Problem: which of 12 crystals of space group I-4m2 has an elastic constant C33 of 445 GPa, within 3 GPa? The elastic constant C33 is calculated with PBEsol in VASP, one candidate at a time. Earlier calculations give the following values of volume per atom for the candidates.

```json
[
  {"candidate": "ZnCd2S3", "volume per atom (Å³)": 22.8},
  {"candidate": "ZrSiGeSnO8", "volume per atom (Å³)": 11.3},
  {"candidate": "CaLiGaP2", "volume per atom (Å³)": 18.0},
  {"candidate": "Ga2InAs2P", "volume per atom (Å³)": 23.5},
  {"candidate": "Zn2CdO3", "volume per atom (Å³)": 13.2},
  {"candidate": "Al3AsP2", "volume per atom (Å³)": 21.2},
  {"candidate": "Al2GaAsP2", "volume per atom (Å³)": 21.1},
  {"candidate": "Zn2CdS3", "volume per atom (Å³)": 21.0},
  {"candidate": "Hg5SeS4", "volume per atom (Å³)": 26.2},
  {"candidate": "AlIn2As2N", "volume per atom (Å³)": 21.7},
  {"candidate": "Zn2CdSe3", "volume per atom (Å³)": 24.3},
  {"candidate": "Zn3Te2Se", "volume per atom (Å³)": 26.0}
]
```

Earlier results for crystals of space group I-4m2 show that those with a larger volume per atom mostly have a lower elastic constant C33. This guides the choice of the next candidate.

First comes Al3AsP2. Its elastic constant C33 is 120 GPa. Since the value is too low, the search moves to a smaller volume per atom. The choice is ZrSiGeSnO8 (11.3 Å³), which gives 445 GPa. Match found. The search is complete after two runs.